# Which of the crystals of four elements meets a set band gap

Target: a band gap of 2.45 eV, within 0.10 eV, from a pool of 13 crystals of four elements. Each run covers one candidate, using LDA in CP2K. Geometries were relaxed with PBE before the runs reported here. Known values of mean atomic mass for all candidates:

```
candidate    structure  mean atomic mass (u)
YScIn2N4          Pmm2                  52.4
FeCoNi2B4           Cm                  34.4
K2MgMnF6          C2/m                  27.1
AlNi2SbO6           R3                  36.2
Sc2AlIn3N6          P1                  45.4
CaLaAlO4          I4mm                  38.6
ZnCdSeS           P3m1                  72.2
Si3Ge2Sn2C3       P3m1                  50.3
AlNi12SiGe2     I4/mmm                  56.5
GaIn4Sb3As2        R3m                 104.4
AlInCu2O4        P-3m1                  41.6
Si3Ge3Sn2C2         Cm                  56.4
Zn2SiGeN4           Pc                  35.9
```

For crystals of four elements, earlier results mostly pair a higher mean atomic mass with a smaller band gap. Candidates are picked with this in mind.

The first candidate is Si3Ge2Sn2C3, with a band gap of 0.00 eV. Since the result falls short, the next pick has a lower mean atomic mass: K2MgMnF6 at 27.1 u, yielding 2.43 eV. The search is therefore over: this crystal meets 2.45 eV.